The question is which strain along [0001] under uniaxial stress brings the band gap of CaLi2SiO4 (P3_121) to 5.069 eV, within 0.006 eV. It is answered by optB88-vdW calculations carried out with SIESTA 5.4.2. The crystal structures had been relaxed with PBEsol before these calculations. Runs are available at -1.2, 0, +1.2 and +2.4 % and at no intermediate or further settings.

A first run at +1.2 % results in 5.002 eV. The first value is under the target. To find which way to go, 0 % is tried next, which gives 5.038 eV. A straight line through the last two runs reaches the target at about -1.0 %. The nearest available setting is -1.2 %, which gives 5.069 eV. This is sufficiently close to the target of 5.069 eV, so the search ends after three runs.

The table below records each of the runs described above in the sequence in which they were carried out.

\begin{tabular}{lr}
\hline
strain (\%) & band gap (eV) \\
\hline
1.2 & 5.002 \\
0 & 5.038 \\
-1.2 & 5.069 \\
\hline
\end{tabular}